Search among crystals of four elements for a target minimum direct gap

This memo sets out a search among 11 crystals of four elements for a minimum direct gap of 2.629 eV within 0.090 eV, calculating one candidate at a time with BLYP in SIESTA 5.4.2. All structures were first relaxed at the LDA level.

For guidance, the mean atomic mass of each candidate, already known, is tabulated below.

\begin{tabular}{lr}
\hline
candidate & mean atomic mass (u) \\
\hline
Ti2SnPb3O9 (Cm) & 65.34 \\
Sr2CdWO6 (I4/m) & 56.75 \\
AlGaAg2Te4 (I-4) & 102.86 \\
BaSrTi2O6 (Fm-3m) & 41.67 \\
Ca2TiSnO6 (P4/mmm) & 34.27 \\
Sr2MgWO6 (I4/m) & 47.94 \\
Ba2TiSnO6 (P4/mmm) & 53.72 \\
Sr2TiSnO6 (P4/mmm) & 43.78 \\
GaInAg2Te4 (I-4) & 113.84 \\
TaAlGe2O6 (Fm-3m) & 44.92 \\
TiSnPb2O6 (P4/mmm) & 67.70 \\
\hline
\end{tabular}

Earlier results for crystals of four elements show that those with a higher mean atomic mass mostly have a smaller minimum direct gap. This guides the choice of candidates.

The first candidate is TiSnPb2O6, with a minimum direct gap of 2.471 eV.

This is below the target, so a crystal with a lower mean atomic mass was chosen next: Ti2SnPb3O9, whose mean atomic mass is 65.34 u. It gives 2.674 eV.

That matches the target of 2.629 eV, so this is the crystal being looked for.